### A search of crystals that contain antimony for a specified minimum optical phonon frequency

We sought, among 11 crystals that contain antimony, a crystal with a minimum optical phonon frequency of 18.8 cm⁻¹ to within 3.0 cm⁻¹. Candidates were calculated one after another with PET-OMat-S using UPET.

The bulk modulus of each candidate, known from earlier calculations, is listed in the following table.

| candidate | structure | bulk modulus (GPa) |
|---|---|---|
| SrHfSb2Te2 | P4mm | 45.2 |
| MnCrSbP | P3m1 | 55.9 |
| In5Sb4As | R3m | 39.8 |
| AgSbS2 | R3m | 54.4 |
| Al5In2Sb5P2 | Cm | 50.4 |
| Al2In3SbAs4 | Cm | 51.6 |
| Al2Ga2Sb3As | Fmm2 | 49.8 |
| Al4Bi2SbP | Pmm2 | 48.5 |
| Co2Cu2SbAs | P4mm | 115.6 |
| AlGa2InSb4 | Amm2 | 43.0 |
| Al4GaInSb6 | P3m1 | 45.0 |

Earlier results for crystals that contain antimony show that those with a higher bulk modulus mostly have a higher minimum optical phonon frequency. This trend was used to guide the choice among the candidates.

1. The search started with SrHfSb2Te2, whose minimum optical phonon frequency comes out as 44.9 cm⁻¹.
2. As the result exceeds the target, we turned to a crystal with a lower bulk modulus, namely In5Sb4As (39.8 GPa), which yields 20.3 cm⁻¹.

Thus In5Sb4As, with a result of 20.3 cm⁻¹, fulfils the target of 18.8 cm⁻¹.